This entry searches 15 crystals that contain oxygen for one with a minimum direct gap of 8.275 eV, within 0.100 eV. Each candidate is calculated in turn with r2SCAN0 in the unnamed plane-wave code. All calculations start from structures that had already been relaxed with PBEsol.

The mean atomic mass of each candidate is already known and listed below.

```
candidate  structure  mean atomic mass (u)
Na2TiO3         C2/c                  23.6
ZrHf3O8        P-4m2                  62.9
La2HfPbO6        R-3                  76.0
Lu2Zr2O7       Fd-3m                  58.6
KClO3         P2_1/m                  24.5
ZrTiO4          Pmma                  33.8
AlPO4            I-4                  20.3
CsLiMoO4       F-43m                  42.8
Ba2HfTiO6       Amm2                  59.7
YNbCd2O6       Fm-3m                  50.3
GaPO4            I-4                  27.4
ScPO4            I-4                  23.3
LuYZr2O7        Imma                  50.8
Ba2TiSnO6       Amm2                  53.7
SnSiO4          P2_1                  35.1
```

As a guide, earlier results show that crystals that contain oxygen with a higher mean atomic mass mostly have a smaller minimum direct gap.

The first candidate is Lu2Zr2O7, and its minimum direct gap comes out as 4.974 eV. The value falls short, so the search turns to GaPO4, whose mean atomic mass is lower at 27.4 u. Its result is 8.170 eV. The last two results, joined by a straight line, suggest a mean atomic mass of about 26.4 u. Next is therefore KClO3, at 24.5 u, the nearest remaining candidate, giving 8.244 eV. So this is the crystal in question, and the search stops after three runs.